At what biaxial strain in the (001) plane does the density of Li2InPb (Heusler) reach 6.740 g/cm³, within 0.009 g/cm³? Calculations with r2SCAN in VASP are used to answer this. Calculations are available at the following settings only: 0, +1, +2 and +3 %.

At 0 %, the starting point, the result is 6.805 g/cm³.

The search has so far produced a value that is too high. Because stretching a crystal usually lowers its density, it proceeds to +1 %, where the result is 6.745 g/cm³. That result lies within the tolerance, and the search is complete.